Which of 10 crystals that contain indium has a bulk modulus of 43 GPa, give or take 2 GPa? To answer this, we calculate the bulk modulus of one candidate after another, using PET-OMAD-S in UPET 0.3.1. Earlier calculations already give the volume per atom for each candidate, as listed in the following table.

| candidate | structure | volume per atom (Å³) |
|---|---|---|
| GaIn3As2P2 | P-4m2 | 25.381 |
| GaInSb2 | Cm | 31.468 |
| Lu3InN4 | I4/mmm | 12.713 |
| AlIn3P4 | P3m1 | 24.105 |
| In4PN3 | P-43m | 17.701 |
| Al2Ga2InAs4P | Cm | 23.235 |
| GaInBP3 | P3m1 | 18.683 |
| GaInS3 | R32 | 19.957 |
| AlGa2In2P5 | R3m | 22.263 |
| YInN2 | P4/nmm | 13.480 |

Among crystals that contain indium, earlier results show that the bulk modulus is mostly lower when the volume per atom is larger, which gives us a sensible order in which to test the candidates. The calculation for Lu3InN4, our first candidate, yields 124 GPa. The result lies above the target. Following the rule of thumb, we pick a crystal whose volume per atom is larger, namely GaIn3As2P2 (25.381 Å³), and obtain 62 GPa. A straight line through the last two results puts the target at a volume per atom of about 29.263 Å³. Nearest remaining: GaInSb2 (31.468 Å³), which gives 44 GPa. This matches the target of 43 GPa, so the search stops after three runs.